Target: a density of 6.861 g/cm³ for RuAs4 (P2_1/c), within 0.020 g/cm³, set by biaxial strain in the (100) plane. Runs use PET-MAD-S 1.6 in UPET. Settings other than -2, -1, 0, +1 and +2 % are not available.

The first run, at +1 %, gives 6.953 g/cm³.

The current value is too high. It is known that stretching a crystal usually lowers its density, so the search moves to +2 % and obtains 6.871 g/cm³.

The result is within the tolerance, so the search stops here, after two runs.